This search determines the pressure that gives AgIrW2 (Pmm2) a Fermi velocity of 3.88 ×10⁵ m/s within 0.01 ×10⁵ m/s. Each run is a PBE calculation in Quantum ESPRESSO 7.5. Results can be obtained for 0, 3, 6 and 12 GPa, and for no setting in between or beyond.

Starting at 0 GPa, the result is 3.83 ×10⁵ m/s. Starting from an extreme setting gave a value that is too low. That leaves settings on one side only, and the next run, with 6 GPa, gives 3.92 ×10⁵ m/s. The linear estimate from the last two runs is about 3.3 GPa. The closest setting that can be run is 3 GPa, and it gives 3.88 ×10⁵ m/s. The result lies close enough to the target of 3.88 ×10⁵ m/s, so no further run is needed.

Runs described in this section are collected below in the order they were carried out.

```
pressure (GPa)  mean Fermi velocity (×10⁵ m/s)
0                                         3.83
6                                         3.92
3                                         3.88
```